For RbHf2GaO6 (P4/mmm), we look for the biaxial strain in the (110) plane that gives a band gap of 3.122 eV (within 0.010 eV). Calculations with HSE06@PBE in GPAW will tell us. Before these calculations, each structure was relaxed with r2SCAN. We can only run the calculation at a fixed set of settings. These are 0, +1.5, +3 and +4.5 %.

Run one, at +1.5 %, gives 3.220 eV. That is too high. One run does not tell us which way to go. So we make a second run, at 0 %. It gives 3.322 eV.

A linear estimate from the last two runs puts the target near +2.9 %. We take the closest setting we have, +3 %. The result is 3.124 eV. That meets the tolerance. No further runs are needed.